For ZrHfTiN3 (P3m1), the question was at which thickness of a film with (11-20) faces its work function would equal 2.92 eV, to within 0.01 eV. Runs with r2SCAN in the unnamed plane-wave code were made to answer it. Only the settings 4.7, 6.3, 7.8 and 9.4 Å were available for the runs.

The search began at 4.7 Å, which gave 3.14 eV. Since the first run was at the limit of the range and gave too high a value, every remaining candidate lay on one side of it. The following run used 6.3 Å and returned 3.13 eV.

Continuing in the same direction as the last step, a run at 7.8 Å gave 3.11 eV. The result had moved towards the target but fell short, and the next run, at 9.4 Å, gave 2.92 eV. Since this fell within the tolerance, the search stopped after four runs.